For MoSiC2 (P-4m2), the question is which pressure gives a lattice parameter a of 3.097 Å, within 0.002 Å. Calculations with TPSS, run in VASP 6.6.1, are used to answer it. Calculations are available only at the following settings: 0, 2.5, 5 and 7.5 GPa.

At 0 GPa, the starting point, the result is 3.126 Å.

The value so far is too high. Since pressure usually shortens the lattice parameters, the next setting to try is 2.5 GPa, which gives 3.111 Å.

A straight line through the last two runs reaches the target at about 4.8 GPa. The nearest available setting is 5 GPa, which gives 3.097 Å.

This is close enough to 3.097 Å to stop, after three runs in total.